# Setting the mean nearest-neighbour distance of HfTa2NbC4 (I4/mmm) by variation of biaxial strain in the (110) plane

At which biaxial strain in the (110) plane does the mean nearest-neighbour distance of HfTa2NbC4 (I4/mmm) reach 2.2515 Å, within 0.0007 Å? This is determined by calculations with PBEsol in Quantum ESPRESSO. Calculations can be carried out at 0, +0.75, +1.5 and +2.25 % and at no other settings.

The first run is made at 0 %. Result: 2.2385 Å.

Result so far: too low. It is known that stretching a crystal usually moves its atoms apart. Accordingly, +1.5 % was run next and gave 2.2475 Å.

The linear estimate is about +2.17 %. Nearest setting: +2.25 %. Result: 2.2517 Å.

The value is within the tolerance, and the search was stopped here, after three runs.